For 14 selenium-doped crystals that contain sulfur, the task is to find one whose change in volume per atom equals 0.94 % within 0.02 %, by calculating the change in volume per atom of single candidates in GPAW with PBEsol. The distance to the site's neighbours of each candidate is known from earlier calculations and is listed below.

```
candidate  crystal structure                      defect  mean distance to neighbours (Å)
Sn2TeS                  R-3m  Se-doped, cell of 28 atoms                           2.9639
SnS2                   Fd-3m  Se-doped, cell of 24 atoms                           2.6841
CuS2                    Pa-3  Se-doped, cell of 24 atoms                           2.1854
GaInS3                   R32  Se-doped, cell of 30 atoms                           2.6462
ZnS              zinc blende  Se-doped, cell of 32 atoms                           2.4128
CuCSN                 P6_3mc  Se-doped, cell of 32 atoms                           1.7089
K2TiCuS4               P-6m2  Se-doped, cell of 32 atoms                           2.4670
MgIn2S4               spinel  Se-doped, cell of 28 atoms                           2.6632
ZrSn3S8                 R-3m  Se-doped, cell of 24 atoms                           2.6718
CdS              zinc blende  Se-doped, cell of 32 atoms                           2.6119
ZnHgS2                    Cm  Se-doped, cell of 36 atoms                           2.5163
Zr2CS               P6_3/mmc  Se-doped, cell of 32 atoms                           2.7020
PbSnS2                  R-3m  Se-doped, cell of 28 atoms                           2.9689
Pb2TeS                  R-3m  Se-doped, cell of 28 atoms                           3.0513
```

The choice of candidates is guided by earlier results for selenium-doped crystals that contain sulfur, in which a larger distance to the site's neighbours mostly goes with a smaller change in volume per atom. Se-doped PbSnS2 was calculated first and yielded 0.91 %. Being below the target, the result points to a smaller distance to the site's neighbours. For Se-doped Sn2TeS (distance to the site's neighbours 2.9639 Å), the calculation gave 0.77 %. The value obtained for Se-doped Sn2TeS runs counter to the rule of thumb, indicating that the distance to the site's neighbours is not all that matters. The search is therefore continued. To bring the value up, the next pick had a smaller distance to the site's neighbours. It was Se-doped Zr2CS, whose distance to the site's neighbours was 2.7020 Å, and the result was 0.83 %. A straight line through the last two results put the target at a distance to the site's neighbours of about 2.2218 Å. Of the remaining candidates, Se-doped CuS2 came nearest (2.1854 Å) and gave 1.20 %. Joining the last two results by a straight line, the target corresponds to a distance to the site's neighbours of approximately 2.5484 Å. The calculation for Se-doped ZnHgS2, the nearest remaining candidate at 2.5163 Å, gave 0.83 %. A linear estimate from the last two points places the target near a distance to the site's neighbours of 2.4179 Å. The closest remaining candidate is Se-doped ZnS, at 2.4128 Å, which yielded 0.92 %. The value falls within the tolerance, so the search was stopped at this crystal.